For RbN3 (P4/mmm), we look for the pressure that gives a lattice parameter a of 3.35 Å within 0.02 Å. The lattice parameter a is calculated with PBEsol, using Quantum ESPRESSO 7.5. For this question, the set of allowed settings is fixed: 0, 4, 8 and 12 GPa.

Run 1 is at 0 GPa and gives 3.72 Å. At this point the result is too high. It is known that pressure usually shortens the lattice parameters. Applying this, the next setting is 4 GPa, and the run gives 3.49 Å. The linear estimate from the last two runs is about 6.4 GPa. At 8 GPa, the nearest available setting, the result is 3.35 Å. This result is within the tolerance, and the search ends after three runs.

All runs from this section are collected in the following table, in the order they were carried out.

```
pressure (GPa)  a (Å)
0                3.72
4                3.49
8                3.35
```